## Finding the shear strain between [1-100] and [0001] at which Pd (hcp) reaches a target minimum optical phonon frequency

Finding the shear strain between [1-100] and [0001] at which the minimum optical phonon frequency of Pd (hcp) is 71.72 cm⁻¹, within 0.30 cm⁻¹, took several PBEsol calculations in VASP 6.6.1, which I describe below. Bear in mind that the calculations can be set up at 0, +2.25, +4.5 and +6.75 % and at no other settings.

My starting point was 0 %, and the result there was 72.53 cm⁻¹. Since the starting run sat at the extreme end of the range and its result was already too high, the search could only move the other way. I tried +4.5 % next and got 66.43 cm⁻¹.

Because the target falls between the values at 0 % and +4.5 %, the obvious next setting was +2.25 %, which gave 71.13 cm⁻¹. The search ended without a match. The target of 71.72 cm⁻¹ lies between the results for the neighbouring settings 0 % and +2.25 %, but neither comes within the tolerance. +2.25 % is the closer one, giving 71.13 cm⁻¹. Interpolating linearly between the two, the target would be reached at about +1.3 %.

Here are all the runs I just described, in the order I made them:

| strain (%) | min. optical phonon at Γ (cm⁻¹) |
|---|---|
| 0 | 72.53 |
| 4.5 | 66.43 |
| 2.25 | 71.13 |